Consider 11 crystals of space group I4/mmm. Using LDA in SIESTA, we calculate the minimum direct gap candidate by candidate until one reaches 2.7 eV within 0.1 eV. We start from what earlier calculations have already established, namely the formation energy of each candidate, given in the table that follows.

```
candidate,formation energy (eV/atom)
Ba3Sn2O7,-2.7260
Mg3Ga2Cl2O5,-2.1737
Ba3Sc2O5F2,-3.8851
CdPb4Se5,-0.5456
Mg3Zn2S5,-1.2646
Ca3Ga2Cl2O5,-2.8024
Sr4As2O,-1.8911
K2MgF4,-3.5059
Nb2O5,-2.8209
Ba3Y2O5F2,-3.7733
Sr3Ga2Cl2O5,-2.8472
```

For crystals of space group I4/mmm, earlier results indicate that formation energy and minimum direct gap mostly run against each other. A higher formation energy tends to mean a smaller value of minimum direct gap, and we let this steer the search.

The search opens with Mg3Ga2Cl2O5, whose minimum direct gap is 2.3 eV.

The value lies below the target, so the next candidate should have a lower formation energy. We take Ba3Sn2O7, with -2.7260 eV/atom, and obtain 2.2 eV.

With Ba3Sn2O7 the value moved the wrong way, which shows that the formation energy is not the only thing that matters. We carry on. We are below the target and therefore move to a lower formation energy. For Sr3Ga2Cl2O5, at -2.8472 eV/atom, we find 2.7 eV.

This is the crystal we were looking for, and it took three runs to find it.